Among 13 crystals that contain hafnium, the question is which has an effective hole mass of 0.8 mₑ, within 0.1 mₑ. To answer it, candidates are calculated in turn with r2SCAN+D3(BJ)-ATM in the unnamed plane-wave code. The following table collects the minimum direct gap of the candidates from earlier calculations.

```
candidate,structure,minimum direct gap (eV)
HfSi2GeO8,Pm,2.537
HfAlCN,P3m1,0.382
MgHfSi2O7,C2,5.546
HfSnO4,Pmma,3.707
ScHfTaO6,P4_2nm,4.041
ZrHf2Si4SnO16,Immm,2.784
ZrHf3Se3S5,Cm,0.959
ZrHfGe2O8,Cm,4.783
BaHfAl2O6,R32,3.837
HfZn2SiO6,R3,4.222
HfTi3O8,Immm,2.543
ZrHf2TiO8,R3m,2.421
HfPtSe2S2,P2/m,1.026
```

For crystals that contain hafnium, previous results suggest a simple guide: where the minimum direct gap is larger, the effective hole mass is mostly larger as well. The candidates are picked with this in mind.

The first calculation, for ZrHfGe2O8, gives an effective hole mass of 2.9 mₑ. Because this is too high, we try HfSi2GeO8, which has a smaller minimum direct gap (2.537 eV), and obtain 1.7 mₑ. A linear estimate through the last two results gives a minimum direct gap of about 0.852 eV. Next is ZrHf3Se3S5, with 0.959 eV, the closest among the remaining candidates. The result is 0.3 mₑ. The last two points, on a straight line, reach the target at a minimum direct gap near 1.523 eV. The nearest candidate still untried is HfPtSe2S2 (1.026 eV), which gives 0.6 mₑ. That is too low, so the next candidate has a larger minimum direct gap: ZrHf2TiO8, with 2.421 eV. It gives 0.7 mₑ. That is within the tolerance of the target, and this crystal is the one we wanted.